**Setting the mean nearest-neighbour distance of AlAs (zinc blende) through the pressure**

The question here is at which pressure the mean nearest-neighbour distance of AlAs (zinc blende) reaches 2.454 Å, within 0.001 Å. I answered it with PBEsol calculations in VASP. Keep in mind that we can run it at 0, 0.5, 1, 1.5 and 2 GPa, and at no other setting.

At 0 GPa, the first calculation gave 2.460 Å.

The value so far is too high. Since pressure usually brings the atoms closer together, the next setting belongs on the side that corrects this, so I tried 0.5 GPa, which gives 2.454 Å. That meets the target within the tolerance, so there was no need to go further. In all, the search used two runs.